Here's the question: at which biaxial strain in the (001) plane does the volume per atom of Hg4Se3S (P-43m) reach 27.916 Å³, to within 0.030 Å³? We answer it with PBEsol calculations in VASP. Our options for the calculation are -2.4, -1.2, 0, +1.2 and +2.4 %. Any answer has to be one of these.

The first run, at 0 %, gives 28.109 Å³.

With the value too high, and given that stretching a crystal usually gives it more volume, the next setting to try is −1.2 %. It gives 27.934 Å³.

That is within the tolerance, so we stop.